The task: find the thickness of a film with (110) faces at which the net spin moment per atom of CoGe (CsCl type) comes to 0.26 μB, within 0.01 μB. The runs use PBEsol in VASP 6.6.1. Only a limited set of settings is available. It consists of 6.1, 8.2, 10.2 and 12.2 Å.

First try: 6.1 Å. This gives 0.04 μB. At the end of the range, the first run gave a value that is too low. That leaves settings on one side only. Next is 10.2 Å, which gives 0.26 μB. This is close enough to 0.26 μB. The answer is 10.2 Å, with 0.26 μB, after two runs.